### Finding the pressure at which GaCo4Ge3 (Pmc2_1) reaches a target lattice parameter c

For GaCo4Ge3 (Pmc2_1), where does the lattice parameter c hit 4.9447 Å, to within 0.0020 Å, as we vary the pressure? We find out with PET-OMat-S in UPET. What we have to work with is a fixed set of settings, namely 0, 1.5, 3, 4.5 and 6 GPa.

The first run is at 0 GPa, and it comes out at 4.9669 Å. The value so far is too high, and since pressure usually shortens the lattice parameters, the next setting to try is 1.5 GPa, which gives 4.9558 Å.

From the last two runs, a straight line suggests about 3.0 GPa. So 3 GPa is next, being the nearest we have, and it comes out at 4.9454 Å. That meets the target. At 3 GPa we have 4.9454 Å, and it took three runs to get there.